### Solution: the share of Rb replaced by Cs needed for a given volume per atom of RbF (rock salt)

The task is to find the share of Rb replaced by Cs at which RbF (rock salt) has a volume per atom of 26.4 Å³, to within 0.2 Å³. The volume per atom is calculated with PBEsol in Quantum ESPRESSO. Only the settings 0, 25, 50, 75 and 100 % are available for the runs, so the answer has to be one of these.

A first run is made at 25 %, and it gives 23.3 Å³. Since the result is too low and one point alone does not give a direction, a second run follows at 50 %. The result is 24.4 Å³.

From a straight line through the two latest points, the target should be near 95 %. At 100 %, the nearest possible setting, we get 26.3 Å³. This meets the target of 26.4 Å³ within the tolerance, and the search ends.

To close, the runs are gathered in one table, kept in the order in which they were made.

| share replaced (%) | volume per atom (Å³) |
|---|---|
| 25 | 23.3 |
| 50 | 24.4 |
| 100 | 26.3 |